### Finding the biaxial strain in the (110) plane that sets the strain normal to the plane of Ti2C (Fd-3m)

This search finds the biaxial strain in the (110) plane for which the strain normal to the plane of Ti2C (Fd-3m) equals 0.9 % within 0.2 %. Calculations: GFN1-xTB, tblite. Calculations exist for -1.6, -0.8, +0.8 and +1.6 % and for no other settings.

A first calculation at −1.6 % returns 1.6 %. The current value is too high, and a crystal that is stretched in a plane usually gets thinner across it. We therefore try +0.8 % and get −0.7 %. A straight line through the last two points gives about −0.87 %. The nearest available setting is −0.8 %. It yields 0.8 %. This lies within the tolerance of the target. The search took three runs.

The table below lists all runs in the order they were made.

```
strain (%)  normal strain (%)
−1.6                      1.6
0.8                      −0.7
−0.8                      0.8
```